Here we search among 15 crystals that contain arsenic for one with a maximum zone-centre phonon frequency without LO shift of 798 cm⁻¹, within 20 cm⁻¹. Each candidate is calculated in turn with SevenNet-0 in SevenNet.

The table below gives the mean nearest-neighbour distance for each candidate, as obtained in earlier calculations.

| candidate | structure | mean nearest-neighbour distance (Å) |
|---|---|---|
| Al2In3BAs6 | Cm | 2.40 |
| TaNbAs2P2 | Cm | 2.54 |
| Al2Ga3Sb4As | Cm | 2.62 |
| Rb2MoAsP | Immm | 2.76 |
| InBSbAs | Pm | 2.36 |
| Ga3InSbAs3 | Amm2 | 2.54 |
| SbAsO4 | Pnna | 1.92 |
| Ba2AuPtAs2 | P-6m2 | 2.89 |
| Al4Sb3As | Cm | 2.59 |
| Ga6Sb2AsP3 | Pm | 2.43 |
| Y4ZnAs4O | P-43m | 2.33 |
| GaAlAs2 | R3m | 2.48 |
| AlIn5As3N3 | Cm | 2.23 |
| CaInAsO | P6_3mc | 2.31 |
| AlB4As4N | R3m | 1.95 |

Within crystals that contain arsenic, earlier results show the mean nearest-neighbour distances and maximum zone-centre phonon frequencies without LO shift mostly moving in opposite directions, with a larger mean nearest-neighbour distance usually meaning a lower maximum zone-centre phonon frequency without LO shift. This is what guides our choice.

Starting with GaAlAs2, we get 293 cm⁻¹.

The value is too low. SbAsO4 has a smaller mean nearest-neighbour distance, namely 1.92 Å, so it comes next, giving 790 cm⁻¹.

SbAsO4 meets the target with 790 cm⁻¹, after two runs.